**Finding the biaxial strain in the (110) plane that gives TaW3 (Pm-3n) a chosen density**

Calculations with EAM in LAMMPS 22 Jul 2025 are used to find the biaxial strain in the (110) plane at which TaW3 (Pm-3n) has a density of 17.934 g/cm³. A deviation of up to 0.040 g/cm³ is accepted. The available settings are -2, -1, 0, +1 and +2 %, and no others can be run.

The first setting is 0 %, and it gives 18.215 g/cm³. The current result is too high, and stretching a crystal usually lowers its density. The search therefore continues with +2 %, which gives 17.812 g/cm³.

A straight line through the last two points crosses the target at about +1.4 %. Of the available settings, +1 % is nearest. It gives 18.012 g/cm³. Among the available settings, none hits the target. The results for +1 % and +2 % bracket 17.934 g/cm³, and these two settings are neighbours. The better of them is +1 %, with 18.012 g/cm³. By linear interpolation, the target would be reached at roughly +1.4 %.